## Which pressure gives TaNbC2 (P-6m2) the wanted volume per atom

Calculations with r2SCAN in VASP serve to determine the pressure at which TaNbC2 (P-6m2) reaches a volume per atom of 12.33 Å³, within 0.04 Å³. The accessible settings are limited to 0, 5, 10 and 20 GPa, and no intermediate values can be run.

The search starts at 0 GPa, which gives 13.22 Å³. So far the result is too high, and pressure lowers the volume per atom. This points to 10 GPa as the next setting, which yields 12.75 Å³.

Drawing a straight line through the last two results points to about 18.9 GPa. At 20 GPa, the nearest setting available, the result is 12.35 Å³. This meets the target of 12.33 Å³ within the tolerance, and no further runs are needed after three runs.